Search of crystals that contain iron for a set value of maximum zone-centre phonon frequency without LO shift

Which of 14 crystals that contain iron has a maximum zone-centre phonon frequency without LO shift of 186.5 cm⁻¹, within 20.0 cm⁻¹? To answer this, the maximum zone-centre phonon frequency without LO shift is calculated for one candidate at a time with PET-OMat-S in UPET 0.3.1.

Each candidate is listed below together with its mean atomic mass, which is already known.

| candidate | mean atomic mass (u) |
|---|---|
| CdFe6Si (R-3m) | 59.45 |
| CrFeBAs (Pmn2_1) | 48.39 |
| RbFeTe2 (C2/c) | 99.13 |
| FeCo3 (C2/m) | 58.16 |
| ScHfFe4 (F-43m) | 74.47 |
| Fe5Co2Ni2Pd (P4/mmm) | 62.09 |
| FeRuBi2O6 (C2/m) | 67.09 |
| Mn3Fe3Sn2N2 (P-4m2) | 59.78 |
| Fe2NiPt (P3m1) | 91.37 |
| BaFeSnTe4 (I-4) | 117.47 |
| Fe3Ni5PdPt3 (Pm) | 96.06 |
| MnFeNi2 (P4/mmm) | 57.04 |
| Fe2Ru (Fmmm) | 70.92 |
| Fe2NiRuB2 (Fmm2) | 48.85 |

Earlier results for crystals that contain iron show that those with a higher mean atomic mass mostly have a lower maximum zone-centre phonon frequency without LO shift. This trend, which holds for crystals that contain iron, guides the choice of candidates.

1. The search starts with Mn3Fe3Sn2N2, which gives 542.7 cm⁻¹.
2. This is too high, so the next candidate has a higher mean atomic mass: RbFeTe2, with 99.13 u. It gives 242.0 cm⁻¹.
3. Since the result exceeds the target, BaFeSnTe4 is chosen next for its higher mean atomic mass of 117.47 u. Its value is 196.7 cm⁻¹.

This crystal matches the target within the tolerance and is the one sought.